Runs with Hartree-Fock in VASP 6.6.1 are used to find a crystal with a cohesive energy of 2.9 eV/atom, within 0.1 eV/atom. There are 14 crystals of three elements to choose from, and they are calculated one at a time. Before these calculations, all structures were relaxed with HSE06.

The mean atomic mass is known for all candidates. The table lists it.

\begin{tabular}{lrr}
\hline
candidate & structure & mean atomic mass (u) \\
\hline
CaCu2S2 & P-3m1 & 46.26 \\
PNO & I2\_12\_12\_1 & 20.33 \\
BaSrO2 & P4/mmm & 64.24 \\
AlAgO2 & R-3m & 41.71 \\
MgZnS2 & P3m1 & 38.45 \\
MgGeO3 & R-3 & 28.99 \\
BePbN2 & I-42d & 61.06 \\
MgZnO2 & P3m1 & 30.42 \\
ZnGeP2 & P-4m2 & 49.99 \\
CdCN2 & R-3m & 38.11 \\
MgCdS2 & P-4m2 & 50.21 \\
LiBS2 & I-42d & 20.47 \\
Ga2SbP & P-4m2 & 73.05 \\
BaSrO4 & Cmmm & 48.16 \\
\hline
\end{tabular}

For crystals of three elements, earlier results link mean atomic mass and cohesive energy. A higher value of one mostly comes with a lower value of the other. The choice of candidates follows this.

Candidate 1 is Ga2SbP, with a cohesive energy of 1.6 eV/atom. This result is too low. A crystal with a lower mean atomic mass is therefore next. This is CdCN2, with a mean atomic mass of 38.11 u. It gives 2.5 eV/atom. A linear estimate gives about 22.58 u for the mean atomic mass. Among the remaining crystals, LiBS2 at 20.47 u is nearest. It gives 2.9 eV/atom. The tolerance is met. The search ends after three runs.